The aim is to find, among 10 silver-doped crystals, one with a change in volume per atom of -1.22 % within 0.20 %. Candidates are calculated one by one using rVV10 in the unnamed plane-wave code. The candidates and their distance to the site's neighbours, as found in earlier calculations, are as follows.

```
candidate  crystal structure                      defect  mean distance to neighbours (Å)
WS2                 P6_3/mmc  Ag-doped, cell of 24 atoms                           2.5761
Sb2Te3                  R-3m  Ag-doped, cell of 35 atoms                           3.0629
MoTe2               P6_3/mmc  Ag-doped, cell of 24 atoms                           2.9705
ZrS2               CdI2 type  Ag-doped, cell of 27 atoms                           2.6254
SnSe2              CdI2 type  Ag-doped, cell of 27 atoms                           2.8182
GeBi2Te4                R-3m  Ag-doped, cell of 28 atoms                           3.0873
CoH2O2                  C2/m  Ag-doped, cell of 30 atoms                           2.4572
GaSe                   P-6m2  Ag-doped, cell of 32 atoms                           2.5688
As2Te3                  R-3m  Ag-doped, cell of 35 atoms                           2.8307
SnBiSbTe4               C2/m  Ag-doped, cell of 42 atoms                           3.0894
```

The search draws on a trend seen in earlier results for silver-doped crystals, where a larger distance to the site's neighbours mostly comes with a smaller change in volume per atom.

The first candidate is Ag-doped GaSe, with a calculated change in volume per atom of -0.14 %. The result lies above the target. We therefore move to a larger distance to the site's neighbours and try Ag-doped ZrS2 (2.6254 Å), which gives -1.30 %. The value is close enough to -1.22 %, so this is the crystal required.